**Finding the biaxial strain in the (001) plane that gives Cu2SeO (P-4m2) a wanted strain normal to the plane**

At which biaxial strain in the (001) plane does the strain normal to the plane of Cu2SeO (P-4m2) reach −0.624 %, within 0.100 %? This is answered with PBE calculations in VASP. Only the following settings can be run: -1.6, -0.8, +0.8 and +1.6 %.

Starting at +1.6 %, the value comes out as −1.305 %. The value so far is too low. Since a crystal that is stretched in a plane usually gets thinner across it, the next setting should lie on the side that corrects this, so the next run uses −0.8 %. It gives 0.677 %. From the last two results, a straight line meets the target at roughly +0.78 %. The run at +0.8 %, the closest available, gives −0.659 %. With this, the target −0.624 % is met within the tolerance. The search is complete.

Below is the full list of runs, in the same order as they were made.

| strain (%) | normal strain (%) |
|---|---|
| 1.6 | −1.305 |
| −0.8 | 0.677 |
| 0.8 | −0.659 |